## Selection of a crystal with a target shear modulus from crystals that contain hafnium

Calculations with r2SCAN+rVV10 in VASP are used to identify which of 10 crystals that contain hafnium has a shear modulus of 176.22 GPa, within 6.00 GPa. The candidates are treated one at a time.

The table below gives, for each candidate, the volume per atom from earlier calculations.

| candidate | structure | volume per atom (Å³) |
|---|---|---|
| HfB2 | P6/mmm | 9.829 |
| Hf2Pd | I4/mmm | 19.008 |
| HfGeN2 | R-3m | 12.609 |
| ZrHfSn2Se4S4 | C2/m | 24.511 |
| HfIr3 | Cu3Au type | 15.234 |
| Hf2Se3S | P-3m1 | 24.527 |
| HfSnSe2S2 | P2/m | 24.397 |
| HfN | rock salt | 11.428 |
| Hf2Se3S | P3m1 | 24.448 |
| HfAg3 | Cu3Au type | 18.290 |

The choice is guided by earlier results for crystals that contain hafnium, in which those with a larger volume per atom mostly have a lower shear modulus.

The first candidate is HfB2, whose shear modulus comes out as 258.70 GPa. As the value exceeds the target, the next candidate is chosen with a larger volume per atom. This is HfIr3 (15.234 Å³), which yields 174.16 GPa. This crystal is the one looked for, and no further candidates need to be examined.